This section describes a search over 14 crystals of space group Pm-3m. The target is a linear thermal expansion coefficient at 300 K of 19 ×10⁻⁶/K, with a tolerance of 1 ×10⁻⁶/K, and each linear thermal expansion coefficient at 300 K is computed with PET-OMAD-S in UPET 0.3.1, one candidate at a time.

For each candidate, the bulk modulus from earlier calculations is listed here.

```
candidate  bulk modulus (GPa)
Y4AsP3                   75.1
Sc4SbP3                  93.7
K8Te3Se                  14.8
Sc4SN3                  165.3
MgNi3C                  183.8
Y3InC                    78.7
LuTi3H8                  99.6
Mg8Si3Ge                 51.4
La4AsP3                  60.6
Sc4AsP3                  84.5
Ni3IrSi8                161.2
Ba4TeSe3                 35.8
BaSr3Te4                 34.0
RbK3Cl4                  17.8
```

In crystals of space group Pm-3m, as earlier results show, the linear thermal expansion coefficient at 300 K mostly decreases as the bulk modulus becomes higher. This served as our guide in the search. First we calculate Mg8Si3Ge and obtain 14 ×10⁻⁶/K. The last result falls short, so we go to RbK3Cl4, where the bulk modulus is lower (17.8 GPa). The calculation gives 40 ×10⁻⁶/K. A straight-line estimate through the latest two results gives a bulk modulus of about 44.9 GPa. Of the candidates not yet calculated, Ba4TeSe3 lies nearest, at 35.8 GPa, and yields 16 ×10⁻⁶/K. A linear estimate from the last two results gives a bulk modulus of about 33.5 GPa. The closest remaining candidate is BaSr3Te4, at 34.0 GPa. It gives 19 ×10⁻⁶/K. This is the crystal we were looking for, so the search ends here.